Aim: the biaxial strain in the (100) plane that brings the in-plane stress of CdSn2Pb3S6 (Cmmm) to −2.11 GPa, within 0.20 GPa. Method: MACE-MPA-0 in MACE. The protocol allows runs at -1.5, -0.75, +0.75 and +1.5 % and at no other settings.

I begin with a run at +1.5 % and obtain 1.57 GPa.

So far the value is too high. It is known that more stretching needs more tensile stress. I therefore choose +0.75 % as the next setting and obtain 0.84 GPa.

A straight line through the last two runs reaches the target at about −2.28 %. The nearest available setting is −1.5 %, which gives −2.01 GPa.

That meets the target of −2.11 GPa within the tolerance, and the search ends after three runs.

Below, the runs described in this protocol are given in the order in which I made them.

\begin{tabular}{lr}
\hline
strain (\%) & in-plane stress (GPa) \\
\hline
1.5 & 1.57 \\
0.75 & 0.84 \\
-1.5 & -2.01 \\
\hline
\end{tabular}